# Finding the biaxial strain in the (0001) plane that gave LiInTe2 (P3m1) a set minimum direct gap

The question was at which biaxial strain in the (0001) plane the minimum direct gap of LiInTe2 (P3m1) came to 0.92 eV, within 0.01 eV. This was answered by B3LYP calculations in VASP 6.6.1. Before these runs, the structures had been relaxed using PBEsol. Runs were possible only at 0, +0.75, +1.5 and +2.25 %.

First run at 0 %: 1.04 eV. The first run had used a setting at one end of the range, and its result was too high. Only settings on one side were left, so +0.75 % came next. It gave 0.98 eV. A straight line through the last two runs reached the target at about +1.50 %. The nearest available setting was +1.5 %, which gave 0.92 eV. That met the target within the tolerance. The search was closed after three runs.